Lattice parameter c of Si3Ge4Sn (Amm2) as a function of share of Si replaced by Pb

For Si3Ge4Sn (Amm2), the lattice parameter c depends on the share of Si replaced by Pb. Using r2SCAN in the unnamed code, we search for the share of Si replaced by Pb that gives 11.83 Å, within 0.06 Å. Consider only 0, 33.3, 66.7 and 100 %, since runs at any other setting are not possible here.

At 100 %, the calculation yields 12.60 Å. At the outermost setting the value is too high. The remaining candidates all lie on one side, and the next is 33.3 %. This run gives 11.79 Å. Since this agrees with the target 11.83 Å within the tolerance, the search stops here.